We screen 9 crystals of space group P4/mmm that contain fluorine for a density of states near the Fermi level of 0.363 states/eV per atom, within 0.020 states/eV per atom, calculating one candidate after another with r2SCAN in GPAW 26.7.0.

The table lists the mean nearest-neighbour distance of the candidates, taken from earlier calculations.

| candidate | mean nearest-neighbour distance (Å) |
|---|---|
| VO2F | 1.833 |
| SbO2F | 1.919 |
| RbWAs2F | 2.533 |
| CsWN2F | 2.220 |
| KWN2F | 2.156 |
| GaH2F | 1.774 |
| RbWN2F | 2.180 |
| InH2F | 1.942 |
| RbWP2F | 2.498 |

Among crystals of space group P4/mmm that contain fluorine, a larger mean nearest-neighbour distance has mostly gone with a higher density of states near the Fermi level in earlier results. The search uses this as a guide.

First, KWN2F is calculated: 0.284 states/eV per atom. Since the value falls short of the target, RbWN2F follows, with a larger mean nearest-neighbour distance (2.180 Å) and a result of 0.313 states/eV per atom. The value is below the target. A candidate with a larger mean nearest-neighbour distance, CsWN2F at 2.220 Å, gives 0.368 states/eV per atom. This crystal satisfies the target within tolerance and is the one sought.